The aim here is to find the pressure for which BaTiO3 (Amm2) has a minimum direct gap of 1.88 eV, within 0.02 eV, using LDA calculations in PySCF 2.15.1. Relaxation of the crystal structures had been carried out earlier, with PBEsol. Runs are limited to 0, 2.5, 5 and 10 GPa, and no intermediate settings are available.

At 5 GPa, the starting point, the result is 2.05 eV. Because this is above the target and one run cannot show the trend, a second run at 0 GPa is needed. It yields 2.33 eV.

A straight line through the last two runs reaches the target at about 8.0 GPa. The nearest available setting is 10 GPa, which gives 1.87 eV. The deviation from the target is now within the tolerance. In all, three runs were made.